MoTeO6 (P4/mmm): lattice parameter a against pressure

We search for the pressure that brings the lattice parameter a of MoTeO6 (P4/mmm) to 5.2371 Å. The tolerance is 0.0080 Å. All runs use PET-OMat-S in UPET 0.3.1. The settings available for runs are 0, 5, 10 and 20 GPa, and no others.

The first run, at 5 GPa, gives 5.3479 Å. So far the result is too high. Since pressure usually shortens the lattice parameters, the next run uses 20 GPa. The result is 5.2367 Å. The result lies within the tolerance. No further runs are needed. Between the runs, the interpolated setting for exactly 5.2371 Å is about 19.95 GPa.